This section searches 14 films that contain oxygen for an ionisation energy of 4.9 eV, with a tolerance of 0.2 eV. The calculations use PBEsol+U in SIESTA and proceed candidate by candidate. The structures used here come from an earlier relaxation with PBEsol.

For each candidate, the band gap is already known from previous calculations. The table below shows these values.

| candidate | crystal structure | film | band gap (eV) |
|---|---|---|---|
| AlCuO2(100) | Pna2_1 | 7.8 Å | 1.59 |
| Cu2O(111) | Pn-3m | 4.9 Å | 1.09 |
| TiGe2O6(001) | C2 | 5.8 Å | 2.50 |
| ScInCu2O4(010) | C2/m | 6.5 Å | 1.12 |
| HfTiO4(100) | Pmn2_1 | 3.9 Å | 4.49 |
| BaSrTiSnO6(100) | I-4 | 11.3 Å | 2.45 |
| ZrTiO4(010) | P2/c | 5.1 Å | 3.91 |
| TiO2(110) | P4_2/mnm | 6.5 Å | 2.67 |
| Li2MnO2(0001) | P-3m1 | 15.7 Å | 1.93 |
| TiSiO4(100) | Cmmm | 9.4 Å | 1.11 |
| TiSnO4(100) | Pmn2_1 | 6.2 Å | 1.58 |
| AlInCu2O4(11-20) | P-3m1 | 4.6 Å | 0.61 |
| Cs2CuAuO2(010) | C2/m | 11.6 Å | 1.35 |
| MgTi2O5(001) | Cmcm | 5.0 Å | 3.21 |

For films that contain oxygen, previous results link the two properties. A larger band gap usually comes with a higher ionisation energy. This guides the choice.

A first calculation for Cu2O(111) gives an ionisation energy of 5.6 eV. Too high a result points to a crystal with a smaller band gap. The choice is AlInCu2O4(11-20), with 0.61 eV. It yields 4.8 eV. This value is close enough to the target of 4.9 eV. The search among the crystals ends here.